The task is to find the biaxial strain in the (110) plane that gives SiO2 (rutile) a band gap of 4.39 eV, to within 0.05 eV. The band gap is calculated with PBEsol in VASP. The available runs are limited to 0, +1, +2 and +3 %.

Starting at 0 %, we obtain 5.32 eV. The opening run sat at one end of the range of settings. Its value is too high. This leaves only the settings on one side. The search continues with +2 %, which yields 4.69 eV. A straight line through the last two runs reaches the target at about +3.0 %. The nearest available setting is +3 %, and it gives 4.37 eV. With this result the target is met within the tolerance. In total the search took three runs.